Which strain along [001] under uniaxial stress puts the uniaxial stress of NaMgAs (P4/nmm) at 0.75 GPa, allowing 0.08 GPa either way? Runs with PBE in VASP provide the answer. The calculations could be run only at -1.5, -0.75, +0.75 and +1.5 %.

The search begins at -0.75 %, which gives -0.41 GPa. The result is too low. Basic physics says that more stretching needs more tensile stress. This makes +1.5 % the sensible next setting. It returns 0.79 GPa. The value falls within the tolerance. With two runs, the search is complete. Between the runs, an interpolation puts exactly 0.75 GPa at about +1.425 %.